Goal: a formation energy of −0.475 eV/atom, within 0.050 eV/atom, among 11 crystals of space group I4/mmm that contain antimony. Method: MACE-MPA-0 in MACE, applied to one candidate after another. We already know the mean atomic mass of every candidate. It is listed below:

| candidate | mean atomic mass (u) |
|---|---|
| BaMoSb2 | 119 |
| Sm2SbO2 | 91 |
| Cd4Sb2O | 101 |
| Ti2Sb | 72 |
| BaMnSb2 | 109 |
| InAu3Sb2 | 158 |
| Sr8Sb4H2O | 80 |
| Ba8Sb4H2O | 107 |
| Ca8Sb4H2O | 55 |
| CaReBiSb | 139 |
| AuSb3 | 141 |

Earlier results for crystals of space group I4/mmm that contain antimony show a trend. Those with a higher mean atomic mass mostly have a higher formation energy. We use this to guide the choice. We calculate AuSb3 first. Its formation energy is 0.233 eV/atom. The last result is too high. So the next candidate has a lower mean atomic mass: BaMoSb2, at 119 u. It gives −0.279 eV/atom. Drawing a straight line through the last two results gives about 111 u for the mean atomic mass. Of those left, BaMnSb2 (109 u) is nearest: −0.481 eV/atom. This is the crystal we were looking for. Its result matches the target, −0.475 eV/atom.